This report covers a search among 9 crystals of space group I-4 for a formation energy of -1.485 eV/atom within 0.050 eV/atom. Each candidate is calculated separately with PBEsol in GPAW. The candidates and their volumes per atom, as obtained in earlier calculations, are listed here.

```
candidate,volume per atom (Å³)
GaAg2BTe4,26.497
BaMgZrHfO6,13.082
GaAg2BSe4,21.485
GaAg2BS4,18.387
WPb2TeO8,14.817
LiGa2CuSe4,22.363
NiCu2PbS4,19.162
MgCdSi2P4,20.842
MoSnSe4,29.542
```

Among crystals of space group I-4, a larger volume per atom has mostly gone with a higher formation energy in earlier results, and the search uses this to choose the next candidate.

The search begins with NiCu2PbS4, for which the result is -0.286 eV/atom. Since the result is above target, BaMgZrHfO6 is chosen for its smaller volume per atom of 13.082 Å³. It gives -3.134 eV/atom. Below target. The next candidate, GaAg2BS4, has a larger volume per atom of 18.387 Å³ and returns -0.410 eV/atom. The last two results, joined by a straight line, point to a volume per atom of roughly 16.293 Å³. Next: WPb2TeO8 (14.817 Å³), result -1.502 eV/atom. This crystal meets the target, and no further candidates need to be checked.